To find the pressure that gives Sc2Ge2O7 (C2/m) a lattice parameter c of 4.89 Å (within 0.01 Å), I ran a series of CHGNet 0.3.0+D3(BJ) calculations in the chgnet package. Only the following settings can be run: 0, 3, 6, 9 and 12 GPa.

I started at 0 GPa, which gives 4.96 Å. The value so far is too high. Since pressure usually shortens the lattice parameters, the next setting to try is 6 GPa, which gives 4.90 Å. That is within tolerance of the target, so the search stops here.